Which of the crystals that contain sulfur reaches the wanted minimum direct gap

The goal is to find, among 13 crystals that contain sulfur, one with a minimum direct gap of 0.870 eV ± 0.080 eV. Each candidate is calculated with GLLB-SC in GPAW 26.7.0. The geometries used here were relaxed with PBE in a separate step. The mean atomic mass of each candidate is already known:

```
candidate          mean atomic mass (u)
HfSnS4 (Imma)                     70.91
KTaSO2 (P4/mmm)                   56.82
Mg2Zn2SeS3 (Pm)                   44.32
Zn3Se2S (Imm2)                    64.36
ScTlS2 (P6_3/mmc)                 78.36
Cd3TeSeS (Imm2)                   95.98
MgZnSeS (P3m1)                    50.18
Ga2HgS4 (I-4)                     66.90
CaCdHg6S8 (P-42m)                100.78
Cd3HgSeS3 (P3m1)                  89.12
Zn2SeS (P6_3mc)                   60.45
Zn7HgS8 (P3m1)                    57.17
Cd2SeS (R3m)                      83.96
```

Among crystals that contain sulfur, a higher mean atomic mass has mostly gone with a smaller minimum direct gap in earlier results. The search uses this to pick candidates.

For Ga2HgS4, the first candidate, the calculated minimum direct gap is 2.788 eV. That is too high, so a crystal with a higher mean atomic mass comes next: Cd3TeSeS, with a mean atomic mass of 95.98 u. It gives 1.183 eV. Above the target, so the search turns to a higher mean atomic mass. CaCdHg6S8, at 100.78 u, yields 0.947 eV. This crystal matches the target of 0.870 eV, and the search ends after three runs.